Which of the crystals of space group Cmmm reaches a target Debye temperature

The aim is to find, among 14 crystals of space group Cmmm, a crystal with a Debye temperature of 441 K within 20 K. Candidates are calculated one after another with SevenNet-l3i5 in SevenNet 0.13.0.

Earlier calculations give the volume per atom for every candidate, as shown in the table.

| candidate | volume per atom (Å³) |
|---|---|
| Cs2Rb3KBr6 | 38.43 |
| Pb4TeSe3 | 31.38 |
| LaLuMgGe2 | 23.67 |
| Sc5InN6 | 11.79 |
| Sc2AlInN4 | 11.15 |
| AlCoCu2 | 12.23 |
| TaW | 17.10 |
| Mn2GaB2 | 9.33 |
| ZrTi2C | 15.90 |
| Ba3HfSn2O9 | 14.73 |
| ZnCd3F8 | 15.03 |
| Hf2SiGeO8 | 10.76 |
| Lu3TaO7 | 13.01 |
| Mn3Zn4Ni | 13.21 |

Earlier results for crystals of space group Cmmm show that those with a larger volume per atom mostly have a lower Debye temperature. This guides the choice of candidates.

The search begins with Hf2SiGeO8. Its Debye temperature is 595 K. Too high. A larger volume per atom should help, so TaW (17.10 Å³) comes next and yields 238 K. Next comes Mn3Zn4Ni, whose volume per atom of 13.21 Å³ is closest to the linear estimate of 13.49 Å³. Its result is 335 K. The value falls short of the target, so the next choice is Sc5InN6, whose volume per atom is smaller at 11.79 Å³. Its result is 720 K. Since the value is too high, we turn to Lu3TaO7, with a larger volume per atom of 13.01 Å³. The result is 435 K. That matches the target of 441 K, so this is the crystal that was sought.